### Search over the strain along [1-100] under uniaxial stress for a specified volume per atom in Ti3GeC2 (P6_3/mmc)

For Ti3GeC2 (P6_3/mmc), we look for the strain along [1-100] under uniaxial stress giving a volume per atom of 11.826 Å³, accepting results within 0.010 Å³. The calculations use PBEsol in GPAW. Runs are possible at -3, -2, -1 and 0 % and at no other setting.

We start at 0 %, which gives 12.026 Å³.
At this point the result is too high. It is known that stretching a crystal usually gives it more volume, so the search moves to −1 %, obtaining 11.958 Å³.
The last two runs, joined by a straight line, point to about −2.9 %. Running at the nearest available setting, −3 %, gives 11.824 Å³.
As this falls within the tolerance, the search is complete after three runs.

The following table records each of the runs in turn, from first to last.

```
strain (%)  volume per atom (Å³)
0                         12.026
−1                        11.958
−3                        11.824
```